The question addressed here is which of 12 crystals of three elements reaches a density of 2.77 g/cm³, allowing a deviation of 0.20 g/cm³. Candidates were calculated singly with SevenNet-0 in SevenNet 0.13.0. The following table gives the previously known mean atomic mass for every candidate.

| candidate | mean atomic mass (u) |
|---|---|
| ZnCdO2 (Pmc2_1) | 52.4 |
| CoNiP2 (P-3m1) | 44.9 |
| CaLiO2 (P4/mmm) | 19.8 |
| TiAl2Co (I4/mmm) | 40.2 |
| RbNa3F4 (Imma) | 28.8 |
| NbSiC (P4/nmm) | 44.3 |
| Zr6ZnNi (Pm-3) | 83.9 |
| CoNi3Si8 (Cmmm) | 38.3 |
| YAgSn (P6_3mc) | 105.2 |
| TaSbO4 (I-4m2) | 61.1 |
| LiNbO3 (R3c) | 29.6 |
| LaSiO (R-3m) | 61.0 |

Earlier results for crystals of three elements show that those with a higher mean atomic mass mostly have a higher density. This tendency guides the choice of the next candidate.

A first calculation on TaSbO4 yields 6.54 g/cm³.

The value lies above the target. RbNa3F4, whose mean atomic mass is lower at 28.8 u, is therefore calculated next and gives 2.90 g/cm³.

This is the crystal that was looked for, and the search concludes after two runs.